For Al2GaN3 (P3m1), we search for the strain along [0001] under uniaxial stress that gives a minimum direct gap of 3.350 eV, within 0.020 eV. Each run uses r2SCAN+D3(BJ) in GPAW 26.7.0. The crystal structures used here are relaxed beforehand with PBEsol. Only 0, +1, +2 and +3 % are available as settings for the runs.

Our first run uses 0 % and returns 3.679 eV. We begin at the edge of the range and get a value that is too high. This leaves one direction open, so we continue with +1 % and obtain 3.580 eV.

From the last two runs, a linear estimate gives about +3.3 %. The nearest setting we can use is +3 %, and it gives 3.359 eV. With this result inside the tolerance, the search is complete.